Minimum direct gap of crystals of three elements: search for a target value

This search looked among 14 crystals of three elements for one with a minimum direct gap of 2.742 eV, within 0.300 eV, calculating one candidate after another with HSE06@PBE in GPAW 26.7.0. The crystal structures had been relaxed with PBEsol beforehand. Each candidate's mean atomic mass, known beforehand, is given in the table below.

```
candidate,structure,mean atomic mass (u)
ZrHf3S8,Amm2,74
CaMg2Bi2,P-3m1,101
Si2GeN4,Imma,26
ZnGeN2,I-42d,42
Mg3HgS4,P-4m2,50
Si3CO8,C2/m,19
AlBO3,R-3c,17
K2MgF4,I4/mmm,25
CsCdBr3,P6_3/mmc,97
CsYF4,R-3m,50
Zn2CdO3,Imm2,49
ZrSiO4,I4_1/amd,31
Al3Ga4As7,C2,63
W2MoO9,P-3m1,51
```

The candidates were ordered using earlier results for crystals of three elements: in those, a higher mean atomic mass mostly meant a smaller minimum direct gap. The search began with ZrSiO4, which gave 7.222 eV. The value was above the target. A higher mean atomic mass was needed, and ZrHf3S8, at 74 u, gave 1.764 eV. A linear estimate from the last two results pointed to a mean atomic mass of about 66 u. The nearest remaining candidate was Al3Ga4As7 (63 u), which gave 1.812 eV. The result was too low. Next came W2MoO9, with a lower mean atomic mass of 51 u, which gave 2.161 eV. Too low, so the search moved to a lower mean atomic mass, choosing Zn2CdO3 at 49 u. It gave 1.729 eV. With Zn2CdO3, the result moved away from the target despite its mean atomic mass. The rule of thumb did not hold here, and the search went on. Being too low, the result pointed to a lower mean atomic mass. ZnGeN2 (42 u) was calculated next and gave 3.031 eV. This one fell within the tolerance and was taken as the result of the search for 2.742 eV.